This section describes how I searched 10 films with (110) faces for a work function of 3.702 eV (within 0.050 eV), computing the work function for each candidate in turn with r2SCAN in VASP. From earlier calculations, I have the following values of mean nearest-neighbour distance for the candidates.

```
candidate	crystal structure	film	mean nearest-neighbour distance (Å)
CdAg(110)	CsCl type	7.0 Å	2.898
LiLu2Pt(110)	Heusler	4.8 Å	2.799
Al4Cu(110)	I4/mmm	6.0 Å	2.651
TiAlRu2(110)	P4/mmm	8.5 Å	2.577
Ra(110)	bcc	7.2 Å	4.440
CaHg(110)	CsCl type	10.5 Å	3.207
WAs(110)	I4_1md	3.5 Å	2.495
LiHg(110)	CsCl type	11.5 Å	2.834
Cs2WCl6(110)	Fm-3m	14.3 Å	2.647
Zr5Te4(110)	I4/m	22.8 Å	2.936
```

For films with (110) faces, earlier calculations show that the work function mostly falls as the mean nearest-neighbour distance rises: a larger mean nearest-neighbour distance usually comes with a smaller work function. This guided my choice.

The first candidate is CaHg(110), whose work function comes out as 3.229 eV.

Because this is too low, I picked LiHg(110) next, with a smaller mean nearest-neighbour distance (2.834 Å). The calculation yields 3.691 eV.

For LiHg(110), I obtain 3.691 eV, which satisfies the target after two runs.